# Reaching a target band gap in MoSeS (single layer) by varying the biaxial strain in its plane

We want the biaxial strain in its plane at which MoSeS (single layer) has a band gap of 0.952 eV. A deviation of up to 0.060 eV is acceptable. The calculations use r2SCAN in GPAW 26.7.0. Only the settings 0, +1.5, +3 and +6 % are open to us.

The first run, at 0 %, gives 1.608 eV.

The first run used an extreme setting. Its value is too high. Only settings on one side remain. The next run uses +1.5 %. It gives 1.288 eV.

The last two runs define a straight line. That line hits the target at roughly +3.1 %. The run at +3 %, the nearest setting, gives 0.993 eV.

This meets the target within the tolerance. The search took three runs.